For MgZnO2 (P3m1), the question is which biaxial strain in the (10-10) plane brings the volume per atom to 12.30 Å³ within 0.02 Å³. Calculations with PBE+D3 in SIESTA were used to find out. The calculations were limited to the settings -2, -1, 0, +1 and +2 %. Any answer therefore refers to one of these values rather than to a point in between.

The first run, at 0 %, gives 12.17 Å³. It is known that stretching a crystal usually gives it more volume. As the result up to this point was too low, this pointed towards +1 %, which gave 12.29 Å³. This is close enough to 12.30 Å³ to meet the tolerance, and so the search ended.